### Finding the wanted minimum direct gap among crystals that contain selenium

Goal: among 11 crystals that contain selenium, one with a minimum direct gap of 2.45 eV, within 0.08 eV. The minimum direct gap is calculated per candidate with r2SCAN+rVV10 in VASP.

Earlier calculations give the mean nearest-neighbour distance for every candidate. These values are collected in the following table.

```
candidate	mean nearest-neighbour distance (Å)
TiSn2Se4S2 (P-3m1)	2.619
MgPbSeS (Pm)	2.694
BeCdSeS (P3m1)	2.290
HgPbSe2 (Cm)	2.682
Al3PSeS2 (Cm)	2.298
Sc2SeO2 (I4/mmm)	2.283
Ge3PbSe4 (Pm)	2.585
Sn4Te2SeS (Pm)	2.802
Se2C (Pnma)	1.697
GeSnTeSe (Pmc2_1)	2.647
Sb2Se3 (Pnma)	2.651
```

Earlier results for crystals that contain selenium suggest a rule. Those with a larger mean nearest-neighbour distance mostly show a smaller minimum direct gap, and this steers the choice. The search begins with HgPbSe2, which gives 1.11 eV. We need a higher value and therefore a smaller mean nearest-neighbour distance. The next candidate, Sc2SeO2 (2.283 Å), yields 2.50 eV. With this result the target of 2.45 eV is met, and the search among the crystals is complete.